Using PW91 in FLEUR, we calculate the minimum direct gap of 12 crystals that contain gallium one by one until a value of 0.91 eV, within 0.09 eV, turns up. Before these calculations, the structures were relaxed with PBEsol.

For each candidate, the mean atomic mass is known in advance:

```
candidate    structure  mean atomic mass (u)
GaAlN2          Pmn2_1                    31
GaInAsP           Pmm2                    73
Sr2GaSbO6        Fm-3m                    46
ScGa2InN4         P3m1                    44
AlGa2InO6           R3                    38
Ga2O3            P-3m1                    37
GaAlAs2           P3m1                    62
ScGaIn2N4           Cm                    50
Ga2AsP             R3m                    61
GaP        zinc blende                    50
LuGaO3            Imm2                    59
Sc2GaInN4         P2/m                    41
```

Earlier results for crystals that contain gallium point to a trend. A higher mean atomic mass mostly comes with a smaller minimum direct gap, so we pick candidates accordingly.

Candidate one: Sc2GaInN4. Result: 1.88 eV.

The last value is too high. A higher mean atomic mass points to ScGaIn2N4, at 50 u, which gives 1.05 eV.

That result is too high, so a crystal with a higher mean atomic mass comes next: LuGaO3, whose mean atomic mass is 59 u. It gives 3.36 eV.

With LuGaO3, the value moved the wrong way despite the guide, which shows that the mean atomic mass does not decide everything. We carry on. A result above the target calls for a crystal with a higher mean atomic mass. The next candidate, GaInAsP (73 u), gives 0.29 eV.

The result is below the target, which points to a crystal with a lower mean atomic mass. For GaAlAs2, with a mean atomic mass of 62 u, the value obtained is 0.73 eV.

The linear estimate from the last two results points to a mean atomic mass near 58 u. The nearest remaining crystal is Ga2AsP (61 u), which gives 0.96 eV.

The search is complete: Ga2AsP gives 0.96 eV, found in six runs.